We look for the strain along [001] under uniaxial stress that brings the band gap of Y2Ti2O7 (Fd-3m) to 2.73 eV, with a tolerance of 0.01 eV, using RPBE calculations in SIESTA. Before these calculations, all structures were relaxed using PBEsol. Calculations can only be run at the following settings: -2.25, -1.5, -0.75 and 0 %.

At 0 %, the first calculation gives 2.88 eV. At the extreme setting the value is too high. With no setting further out to try, the search has to continue on the opposite side, and -0.75 % is the next candidate. Its result is 2.85 eV. Not far enough yet, so the next run goes further, to -2.25 %. The result is 2.73 eV. This result is close enough to the target, so no further runs are needed.